Ni2SiGe (Pmn2_1): search over biaxial strain in the (010) plane for a target volume per atom

Target for Ni2SiGe (Pmn2_1): a volume per atom of 12.77 Å³, within 0.03 Å³. I change the biaxial strain in the (010) plane and calculate each setting with PBE in VASP. My runs have to be done at one of -2, -1, 0, +1 and +2 %.

The first run, at 0 %, gives 12.98 Å³. The current value is too high, and stretching a crystal usually gives it more volume. That points me to -1 %, which came out at 12.86 Å³. A straight line through the last two runs reaches the target at about -1.7 %. The nearest setting available is -2 %, which gives 12.77 Å³. Good enough: the result is within tolerance, and I made three runs in total.